We determine the strain along [001] under uniaxial stress at which the density of Li4Fe4BiAs3 (P4mm) reaches 6.35 g/cm³, within 0.01 g/cm³, using PBEsol calculations in GPAW. Calculations are available only at -2.4, -1.6, -0.8 and 0 %.

A first run at 0 % returns 6.27 g/cm³. The value so far is too low. Since stretching a crystal usually lowers its density, the next run used -1.6 %, which gave 6.31 g/cm³.

The direction was correct but the step too small. The run at -2.4 %, beyond the last one, yields 6.35 g/cm³. The target of 6.35 g/cm³ is thus met within the tolerance, and the search stops here.